The task is to find the share of P replaced by Sb at which GaBP2 (P-4m2) has a density of 5.022 g/cm³. A deviation of 0.100 g/cm³ is allowed. Each run is a calculation with PET-OMat-S, done in UPET 0.3.1. Calculations are available only at 0, 25, 50, 75 and 100 %.

We start at 75 %. The result is 5.375 g/cm³. Too high. With one point we cannot tell which way to move. So we try 50 %. The result is 5.014 g/cm³. The target of 5.022 g/cm³ is reached within the tolerance. The search ends after two runs. For exactly 5.022 g/cm³, interpolation between the runs gives about 50.6 %.